Here we search for the share of Hf replaced by Zr at which the volume per atom of HfSiO4 (P2) equals 15.637 Å³ to within 0.010 Å³, using PBEsol in the unnamed code. The workflow supports runs at 0, 33.3, 66.7 and 100 % and at no other settings.

We start at 33.3 %, which gives 15.532 Å³. The value is too low. With a single run we cannot yet tell the direction, so the next run is at 0 %, which gives 15.455 Å³. The linear estimate from the last two runs is about 79 %. The nearest setting we can use is 66.7 %, and it gives 15.637 Å³. This meets the target of 15.637 Å³ within the tolerance, so no further runs are needed.